The question is which of 10 films that contain lead has an ionisation energy of 5.0 eV, within 0.1 eV. The ionisation energy is calculated for one candidate at a time, with PBEsol in the unnamed plane-wave code. For each candidate, earlier calculations provide the mean nearest-neighbour distance. The table collects these values.

```
candidate           crystal structure                     film  mean nearest-neighbour distance (Å)
Pb5Te3Se2(11-20)                 R-3m                    8.9 Å                               2.9474
MoPbO4(001)                    I4_1/a                   12.0 Å                               1.8942
Hg5Ge3Pb2S5(11-20)                  –   9 Å, Pb at the surface                               2.5413
Sn2PbSe3(001)                       –   9 Å, Sn at the surface                               2.9112
BaCu2PbO3(100)                      –  13 Å, Pb at the surface                               1.9641
SnPb3O6(11-20)                    R-3                    5.9 Å                               2.0901
WPbO4(001)                     I4_1/a                    9.0 Å                               1.9126
K2Ge2Pb2O7(10-10)                 P-3                   15.0 Å                               1.9664
CdPb3Te4(11-20)                  R-3m                   11.2 Å                               2.9737
SnPbSe2(110)                        –   9 Å, Sn at the surface                               2.8143
```

For films that contain lead, earlier results link mean nearest-neighbour distance and ionisation energy. When the mean nearest-neighbour distance is larger, the ionisation energy is mostly lower. This guides the search.

1. The first crystal tried is Hg5Ge3Pb2S5(11-20). The result is 4.2 eV.
2. The result is too low. The search moves to a smaller mean nearest-neighbour distance. The next candidate is SnPb3O6(11-20), at 2.0901 Å. It yields 5.0 eV.

SnPb3O6(11-20) meets the target. Its value is 5.0 eV.